This search determined the biaxial strain in the (110) plane at which the density of HoAs (rock salt) equalled 8.69 g/cm³ within 0.04 g/cm³, using PBEsol in VASP. Only the settings -3, -1.5, 0, +1.5 and +3 % were open to calculation.

At 0 %, the starting point, the result was 8.49 g/cm³. The result up to this point was too low. Because stretching a crystal usually lowers its density, the setting was changed to -1.5 %. This gave 8.66 g/cm³. The result lay within the tolerance around the target of 8.69 g/cm³, so no further run was made.